**Determination of the strain along [001] under uniaxial stress that gave TiAl (P4/mmm) the wanted volume per atom**

The objective was a volume per atom of 15.231 Å³ (tolerance 0.005 Å³) for TiAl (P4/mmm), adjusted through the strain along [001] under uniaxial stress. Runs were done in CP2K with LDA. The calculations could be set up at -1, -0.5, 0, +0.5 and +1 % and at no other settings.

The starting point was 0 %. The result was 15.208 Å³. The last result was too low. The next setting, +0.5 %, was chosen on the side indicated by the fact that stretching a crystal usually gives it more volume. It gave 15.232 Å³. The tolerance was met, and the search ended here.